The target was a mean nearest-neighbour distance of 2.6299 Å for Ta2WMoSi8 (Cmm2), within 0.0050 Å, reached by varying the biaxial strain in the (100) plane. The calculations used PBE in VASP. Runs were possible only at -3, -2, -1 and 0 %.

The first run, at -3 %, gave 2.5661 Å. The last value came out too low. As stretching a crystal usually moves its atoms apart, the appropriate side was clear, and -2 % produced 2.5930 Å.

The last two results, joined by a straight line, pointed to about -0.6 %. The nearest setting was -1 %, which gave 2.6196 Å. Since the last step had not gone far enough, the search continued to 0 %, which gave 2.6448 Å. No available setting satisfied the tolerance. The two neighbouring runs, -1 % and 0 %, enclosed 2.6299 Å between them. The nearer result belonged to -1 % (2.6196 Å), and linear interpolation indicated about -0.6 %.